Crystals that contain lead: selection by formation energy

Among 14 crystals that contain lead, one is sought whose formation energy equals −1.4204 eV/atom within 0.0800 eV/atom. Each candidate is calculated in turn with r2SCAN in VASP. From earlier calculations, the mean nearest-neighbour distance is known for every candidate. The values are shown below.

```json
[
  {"candidate": "Na2PbO2 (C2/c)", "mean nearest-neighbour distance (Å)": 2.20},
  {"candidate": "GePbTeS (R3m)", "mean nearest-neighbour distance (Å)": 2.82},
  {"candidate": "Sr2CrPbO6 (Fm-3m)", "mean nearest-neighbour distance (Å)": 2.12},
  {"candidate": "ZnHg2PbS4 (R3m)", "mean nearest-neighbour distance (Å)": 2.52},
  {"candidate": "Ni2PbO3 (Cmmm)", "mean nearest-neighbour distance (Å)": 2.00},
  {"candidate": "CaPb2 (P6_3/mmc)", "mean nearest-neighbour distance (Å)": 3.32},
  {"candidate": "ZrSnPb2O6 (Fm-3m)", "mean nearest-neighbour distance (Å)": 2.22},
  {"candidate": "SnPbSb2Cl2O4 (Amm2)", "mean nearest-neighbour distance (Å)": 2.38},
  {"candidate": "SnPbB2O6 (R-3)", "mean nearest-neighbour distance (Å)": 1.57},
  {"candidate": "CdPb2Te2Se (I4mm)", "mean nearest-neighbour distance (Å)": 3.01},
  {"candidate": "Si3Ge2PbN8 (Pm)", "mean nearest-neighbour distance (Å)": 1.78},
  {"candidate": "Si3Sn2Pb3 (Pm)", "mean nearest-neighbour distance (Å)": 2.60},
  {"candidate": "Pb5Se3S2 (R-3m)", "mean nearest-neighbour distance (Å)": 3.03},
  {"candidate": "ZrHfPb2O6 (I4mm)", "mean nearest-neighbour distance (Å)": 2.13}
]
```

Among crystals that contain lead, a larger mean nearest-neighbour distance has mostly gone with a higher formation energy in earlier results, and the search makes use of this.

1. Starting with ZrHfPb2O6, the search obtains a formation energy of −2.8000 eV/atom.
2. This is too low, so the next candidate should have a larger mean nearest-neighbour distance: GePbTeS, with 2.82 Å. It gives −0.3071 eV/atom.
3. The last two results, joined by a straight line, indicate a mean nearest-neighbour distance of about 2.51 Å. The next candidate is therefore ZnHg2PbS4, whose mean nearest-neighbour distance of 2.52 Å is closest, and the calculation gives −0.4033 eV/atom.
4. The value exceeds the target. The next choice is Na2PbO2, which has a smaller mean nearest-neighbour distance of 2.20 Å, and the calculation gives −1.3470 eV/atom.

That result is within the tolerance, so this is the crystal that was sought.